# Adjusting biaxial strain in the (001) plane to set the strain normal to the plane of MoSi2 (I4/mmm)

The aim was a strain normal to the plane of -0.77 % for MoSi2 (I4/mmm), with a tolerance of 0.08 %, reached by varying the biaxial strain in the (001) plane. All runs were done in VASP at the rVV10 level. Runs were available for -2.4, -1.2, +1.2 and +2.4 %, and only for these.

A first run was made at -1.2 %. It gave 0.44 %.

The value so far was too high. Because a crystal that is stretched in a plane usually gets thinner across it, the next run used +1.2 %, which gave -0.39 %.

A linear estimate from the last two runs put the target at about +2.3 %. The run was made at +2.4 %, the closest setting available, and gave -0.73 %.

The search ended here, since the result was within the tolerance.

All runs are collected in the table below, in the sequence in which they were performed.

\begin{tabular}{lr}
\hline
strain (\%) & normal strain (\%) \\
\hline
-1.2 & 0.44 \\
1.2 & -0.39 \\
2.4 & -0.73 \\
\hline
\end{tabular}